Calculations with r2SCAN in VASP 6.6.1 serve to locate the pressure at which Ga2AsP (R3m) reaches a band gap of 1.51 eV, within 0.01 eV. The available settings were limited to 0, 0.5, 1, 1.5 and 2 GPa.

With the setting at 0 GPa, the first result is 1.45 eV. Starting at the edge of the range produced a result that was too low. The search therefore continues on the one remaining side with 0.5 GPa, for which the calculation gives 1.48 eV. The last two runs, joined by a straight line, point to about 1.00 GPa. The run is made at 1 GPa, the nearest available setting, with a result of 1.51 eV. With this value inside the tolerance, the search stops after three runs.